# Searching crystals with the Heusler structure that contain gold for a crystal with a wanted Grüneisen parameter

This search covers 12 crystals with the Heusler structure that contain gold and targets a Grüneisen parameter of 2.8 within 0.1. The Grüneisen parameter is calculated for each candidate in turn, with PBEsol in VASP 6.6.1.

From earlier calculations, the candidates have the following values of formation energy.

| candidate | formation energy (eV/atom) |
|---|---|
| Y2AgAu | -0.6122 |
| HfInAu2 | -0.4434 |
| HfAlAu2 | -0.5528 |
| ScAlAu2 | -0.7428 |
| YInAu2 | -0.7407 |
| TiInAu2 | -0.3351 |
| Zn2AgAu | -0.1643 |
| TiAlAu2 | -0.4847 |
| MgScAu2 | -0.7663 |
| ScInAu2 | -0.6648 |
| YAu2Sn | -0.7277 |
| HfZnAu2 | -0.4728 |

We are guided by a trend from earlier results for crystals with the Heusler structure that contain gold: a higher formation energy mostly comes with a larger Grüneisen parameter.

Starting with YInAu2, we obtain a Grüneisen parameter of 2.4. The result is below the target. Next is TiAlAu2, with a higher formation energy of -0.4847 eV/atom, giving 2.6. Fitting a straight line to the last two results gives a formation energy near -0.2287 eV/atom. Running Zn2AgAu, at -0.1643 eV/atom, yields 3.0. A linear estimate from the last two points suggests a formation energy near -0.3245 eV/atom. Of those left, TiInAu2, at -0.3351 eV/atom, comes closest and yields 2.8. That matches the target of 2.8, so this is the crystal sought.